At which biaxial strain in the (001) plane does the volume per atom of SrPt2As2 (P4/nmm) reach 20.209 Å³, within 0.050 Å³? We answer this with MACE-MPA-0 calculations in MACE 0.3.16. We can run the calculations only at -3, -1.5, 0, +1.5 and +3 %.

We begin with +3 %, which gives 21.043 Å³.

So far the result is too high. We know that stretching a crystal usually gives it more volume, so the next run uses +1.5 % and gives 20.761 Å³.

A straight line through the last two points meets the target at roughly -1.4 %. At -1.5 %, the nearest setting, we get 20.215 Å³.

The result falls within the tolerance, and we stop after three runs.